13 films with (010) faces that contain molybdenum. Looking for a work function of 4.327 eV (within 0.030 eV). One calculation per candidate, PBEsol in Quantum ESPRESSO 7.5.

Mean nearest-neighbour distance of the candidates, from earlier calculations:

```
candidate       crystal structure                    film  mean nearest-neighbour distance (Å)
TiMo3CN(010)                 Imm2                   4.2 Å                                 2.08
NbW2Mo(010)                  Cmm2                   4.5 Å                                 2.57
MoP2(010)                  Cmc2_1                  11.1 Å                                 2.26
TiNbMo2(010)                    –  9 Å, Nb at the surface                                 2.65
TaNbW2Mo2(010)               Amm2                   4.5 Å                                 2.60
Ta2WMo2(010)                 Fmmm                   9.1 Å                                 2.70
WMoSi3Ge(010)                Amm2                   4.6 Å                                 2.53
TiMo2(010)                 P2_1/m                   6.6 Å                                 2.63
ZrMoP2(010)                  Imm2                   6.8 Å                                 2.49
WMo2(010)                    Fmmm                   4.4 Å                                 2.56
Nb2WMo(010)                  Cmmm                   4.5 Å                                 2.62
W2Mo(010)                    Fmmm                   6.7 Å                                 2.66
HfMoSi(010)                  Pnma                   6.9 Å                                 2.55
```

For films with (010) faces that contain molybdenum, a larger mean nearest-neighbour distance mostly goes with a larger work function. That is from earlier results. We use it to pick the next candidate.

W2Mo(010) first. Result: 4.902 eV. The value is too high. With a smaller mean nearest-neighbour distance of 2.26 Å, MoP2(010) is next and gives 4.840 eV. Too high. Next comes TiMo3CN(010), whose mean nearest-neighbour distance is smaller at 2.08 Å. Its result is 4.159 eV. Search stopped. The results so far and the search rule say the wanted crystal should have a mean nearest-neighbour distance between 2.08 Å and 2.26 Å. No untried candidate falls in that range. Closest result: TiMo3CN(010), with 4.159 eV.